Finding the biaxial strain in the (001) plane that gives PbS (rock salt) a chosen minimum direct gap

In this example we want to find the biaxial strain in the (001) plane at which the minimum direct gap of PbS (rock salt) comes to 0.59 eV, within 0.01 eV. We answer this with calculations using revPBE in FLEUR. Before these calculations, the crystal structures had already been relaxed with a different method, PBE. Only 0, +0.75, +1.5 and +2.25 % are available as settings for the runs, and any answer must be chosen from among them.

We begin with a first run at 0 %, which gives 0.55 eV. Since the first run sat at the edge of the available settings and its value was too low, all remaining candidates lie on one side. Of these, +1.5 % comes next, and it gives 0.63 eV. The last two runs define a straight line that crosses the target at around +0.75 %. At +0.75 %, the closest setting to that, the result is 0.59 eV. The result lies within the tolerance, which means the search is finished. Reaching 0.59 eV took three runs.

For reference, here are all of these runs again, in the order they were made.

| strain (%) | minimum direct gap (eV) |
|---|---|
| 0 | 0.55 |
| 1.5 | 0.63 |
| 0.75 | 0.59 |